Of 12 crystals that contain cobalt, which reaches a formation energy of -0.6638 eV/atom, within 0.0600 eV/atom? Calculations with PBE in SIESTA answer this, one candidate at a time. For all candidates the mean atomic mass is known and listed below.

```
candidate       structure  mean atomic mass (u)
CoNi3Si8             R-3m                    38
MnCoP                Pnma                    48
ZrCo2WO8             Amm2                    43
Co4Ir                C2/m                    86
Zn5CoO6                Cm                    40
Al8Co2NiPt           P422                    49
ZnCo3N              Pm-3m                    51
Fe2Co3Ni3            Pmmm                    58
Al3Co          Cu3Au type                    35
Co4Cu7Si            P-43m                    59
CoNi6IrSi4Ge4          Pm                    63
Co2Ni4PdPt           Pmmm                    82
```

For crystals that contain cobalt, earlier results link a higher mean atomic mass to a higher formation energy in most cases. The choice follows this rule. The search starts with Zn5CoO6, which gives -1.3632 eV/atom. The value lies below the target, so Fe2Co3Ni3 is chosen for its higher mean atomic mass, 58 u. It yields -0.0557 eV/atom. The value lies above the target, so ZrCo2WO8 is chosen for its lower mean atomic mass, 43 u. It yields -1.7364 eV/atom. Following a linear estimate, the target should lie at a mean atomic mass of about 53 u. No remaining crystal is closer to this than ZnCo3N, at 51 u. Its result is -0.1716 eV/atom. Drawing a straight line through the two most recent results points to a mean atomic mass of roughly 48 u. Among the candidates left, MnCoP lies closest, at 48 u, and its calculation returned -0.6446 eV/atom. The result is within the tolerance. This crystal is the one sought, found after five runs.